The question addressed is at which share of Te replaced by S the lattice parameter b of VMo3Te8 (Pm) comes to 3.19 Å, within 0.01 Å. It is answered with r2SCAN+D3(BJ) calculations in VASP. No settings other than 0, 37.5, 50, 75 and 100 % can be used for runs.

The initial calculation is performed at 50 % and yields 3.27 Å. The value exceeds the target. Since the direction is not known from a single run, a second run is made at 0 %, giving 3.51 Å. From a straight line through the two most recent results, the target is expected near 67 %. At 75 %, the closest available setting, 3.22 Å is obtained. The direction of the last step was correct, though not sufficient. At 100 %, further along, 3.19 Å is obtained. This lies within the tolerance of the target, and the search is stopped here.